For SiO2 (rutile), the biaxial strain in the (001) plane is varied until the effective hole mass equals 1.173 mₑ within 0.008 mₑ. Each run uses PBEsol in Quantum ESPRESSO 7.5. The available settings are restricted to -3, -2, -1 and 0 %.

The search starts at 0 %, which gives 1.229 mₑ. Because the starting setting lies at the edge of the range and its result is too high, the remaining settings all lie on one side. Of these, -2 % is run next and yields 1.151 mₑ.

The last two runs define a straight line that meets the target at about -1.4 %. At -1 %, the nearest setting available, the result is 1.191 mₑ. No available setting meets the target. The neighbouring settings -2 % and -1 % give results on either side of 1.173 mₑ, both outside the tolerance. Closest is -1 %, with 1.191 mₑ. Linear interpolation between the two places the target at about -1.4 %.